Question: which of the 14 crystals that contain beryllium has a volume per atom of 25.31 Å³, within 0.80 Å³? I calculate the volume per atom with PBE in the unnamed code, one candidate at a time. Known mean atomic mass of each candidate:

| candidate | mean atomic mass (u) |
|---|---|
| VBe3 (Fm-3m) | 19.49 |
| BeH2 (P2_1) | 3.68 |
| ZnBe3Se4 (F-43m) | 51.04 |
| BeH (P6_3/mmc) | 5.01 |
| ZnBe3Te4 (P-4m2) | 75.35 |
| Be2Se3 (P-4m2) | 50.99 |
| Zn2BeS2O (P6/mmm) | 36.65 |
| Be3CdTe4 (P-4m2) | 81.23 |
| MgBe2SeS2 (P-6m2) | 30.90 |
| Ca2Be (P6/mmm) | 29.72 |
| BeH8 (F-43m) | 1.90 |
| Mg2BeSeO2 (P4/mmm) | 28.10 |
| BeOs3 (Cu3Au type) | 144.93 |
| Be2Tl (P4_2/mnm) | 74.13 |

I go by a trend from earlier results for crystals that contain beryllium: the ones with a higher mean atomic mass mostly also have a larger volume per atom.

1. I begin with BeH and get 6.16 Å³.
2. Too low. I switch to a higher mean atomic mass, choosing Be3CdTe4 at 81.23 u: 25.69 Å³.

This is the crystal sought. Search finished after two runs.